The aim is the shear strain between [110] and [001] at which the band gap of CaO (rock salt) comes to 3.801 eV, within 0.005 eV. The runs use r2SCAN-L in VASP. The accessible settings are limited to 0, +1.8, +3.6 and +5.4 %.

A first calculation at 0 % returns 3.866 eV. Starting from an end of the range gave a value that was too high. All remaining settings lie on one side, and +3.6 % is next. The result is 3.798 eV. The value falls within the tolerance, and no further runs are needed.